At which biaxial strain in the (110) plane does the maximum atomic orbital moment of TiCo3 (Cu3Au type) come to 0.016 μB? The tolerance is 0.002 μB. Runs are done with LDA+SOC in VASP. Structures come from an earlier relaxation with PBEsol. The choice is limited to -3, -1.5, 0, +1.5 and +3 %. Runs at other settings are not possible.

The search starts at 0 %, which gives 0.010 μB. This is too low. One run does not show which way to go, so a second run is made at +3 %. It gives 0.047 μB. Bracketed by 0 % and +3 %. Next setting: +1.5 %, in between. Value: 0.015 μB. The value is within the tolerance. The target was 0.016 μB. Runs made: three runs.